The question addressed is which of 13 crystals that contain silicon has a band gap of 0.4 eV, within 0.1 eV. The band gap is calculated one candidate at a time with PBE in SIESTA. The crystal structures had been relaxed with LDA before these calculations were made. The table below lists the known mean atomic mass of each candidate.

```
candidate   structure  mean atomic mass (u)
TiSiC2           P3m1                 24.99
TiSi7C8          P3m1                 21.28
SiC          wurtzite                 20.05
NiPdSiGe       Pmn2_1                 66.46
Si3Ge            P3m1                 39.22
Ti5TaSi2C4      P-3m1                 43.71
SiPbO4         Pmn2_1                 49.88
NiPtSi2          P4mm                 77.49
Si5SnC6          P3m1                 27.60
HfTi3Si4         Pmma                 54.30
SiC            P6_3mc                 20.05
Tl2PdSi2        P-3m1                114.27
HfSiGePbO8        P-1                 51.20
```

For crystals that contain silicon, it is known from earlier results that a higher mean atomic mass mostly goes with a smaller band gap. Candidates are chosen with this in mind.

A first calculation was made for NiPtSi2, giving 0.0 eV.

Since the result was too low, NiPdSiGe was chosen next for its lower mean atomic mass of 66.46 u. A value of 0.0 eV was obtained.

The value is too low. The search moves to a lower mean atomic mass. For HfTi3Si4, with 54.30 u, the result is 0.0 eV.

To bring the result up, a candidate with a lower mean atomic mass is needed. The next calculation is for Si3Ge, with a mean atomic mass of 39.22 u, and gives 0.4 eV.

This is the crystal that was looked for, and no further candidates are examined. In total, four runs were required.